At which share of S replaced by Te does CaS (rock salt) attain an entropy at 298 K of 32.53 J/(K·mol of atoms), within 0.60 J/(K·mol of atoms)? PBEsol calculations in VASP 6.6.1 address this. We considered exclusively the values 0, 25, 50 and 100 %.

Initially, at 50 %, the value is 36.93 J/(K·mol of atoms).

The value exceeds the target. Since a single run gives no direction, we try 0 % next, obtaining 27.85 J/(K·mol of atoms).

From a straight line through the two latest results, the target lies near 26 %. We use 25 %, the closest setting, and obtain 32.59 J/(K·mol of atoms).

Agreement with the target of 32.53 J/(K·mol of atoms) is within the tolerance, which concludes the search after three runs.